This page records a search among 14 gold-doped crystals for a substitution energy of 5.25 eV (tolerance 0.10 eV). Each candidate was calculated individually with PET-OMat-S as implemented in UPET.

The following table lists the distance to the site's neighbours of each candidate, taken from earlier calculations.

| candidate | crystal structure | defect | mean distance to neighbours (Å) |
|---|---|---|---|
| LiPd2Ge | Heusler | Au-doped, cell of 32 atoms | 2.67 |
| Na3In2Ag | Fd-3m | Au-doped, cell of 24 atoms | 2.97 |
| AlPtMo6 | Pm-3 | Au-doped, cell of 32 atoms | 2.82 |
| NiPd5 | P-3m1 | Au-doped, cell of 24 atoms | 2.80 |
| AlPt3 | I4/mcm | Au-doped, cell of 32 atoms | 2.81 |
| Al3Cu2 | P-3m1 | Au-doped, cell of 30 atoms | 2.72 |
| Li2GaRh | F-43m | Au-doped, cell of 32 atoms | 2.68 |
| In2O3 | R-3c | Au-doped, cell of 30 atoms | 2.24 |
| Th8Cd3Cu | P422 | Au-doped, cell of 24 atoms | 2.85 |
| Al3CoCu | P3m1 | Au-doped, cell of 30 atoms | 2.67 |
| Cu | hcp | Au-doped, cell of 36 atoms | 2.62 |
| Zr2Cu | I4/mmm | Au-doped, cell of 27 atoms | 3.03 |
| RuGe | CsCl type | Au-doped, cell of 32 atoms | 2.73 |
| CuSbS2 | Pnma | Au-doped, cell of 32 atoms | 2.49 |

In earlier results for gold-doped crystals, crystals with a larger distance to the site's neighbours have mostly shown a lower substitution energy. This observation is used to choose among the candidates.

1. Starting with Au-doped NiPd5, the result is -0.16 eV.
2. The next candidate is Au-doped In2O3, selected for its smaller distance to the site's neighbours of 2.24 Å, since the previous value was too low. Its result is 5.26 eV.

This crystal meets the target within the tolerance and is the one sought.